### Which of the crystals of space group Fm-3m comes closest to a target maximum atomic spin moment

To find a crystal among 8 crystals of space group Fm-3m with a maximum atomic spin moment of 3.45 μB (within 0.05 μB), I calculated candidates one at a time using PBE in SIESTA 5.4.2. Before these runs, all structures were relaxed with PBEsol. For each candidate, the density of states near the Fermi level is available from earlier calculations:

| candidate | DOS within 0.2 eV of the Fermi level (states/eV per atom) |
|---|---|
| Fe3Pd | 0.918 |
| MnFeNi6 | 0.715 |
| K2LiMnF6 | 0.439 |
| K2MnAgF6 | 0.204 |
| BaSrCr2O6 | 0.686 |
| K2MnCuF6 | 0.171 |
| K2MnAuF6 | 0.145 |
| Fe3Sn | 0.820 |

Earlier results for crystals of space group Fm-3m show that those with a higher density of states near the Fermi level mostly have a smaller maximum atomic spin moment, which helps guide the choice.

Starting with BaSrCr2O6, the result is 1.80 μB.

The value falls short, so the choice falls on K2MnCuF6, which has a lower density of states near the Fermi level of 0.171 states/eV per atom. It gives 4.05 μB.

With the last result too high, K2LiMnF6 follows (density of states near the Fermi level 0.439 states/eV per atom, which is higher), and it gives 3.58 μB.

After three runs, I have to report no hit. The guiding rule, together with what the runs gave, puts the density of states near the Fermi level of the wanted crystal between 0.439 states/eV per atom and 0.686 states/eV per atom, with 3.45 μB as the aim. No candidate left untried falls there. Nearest was K2LiMnF6, with 3.58 μB.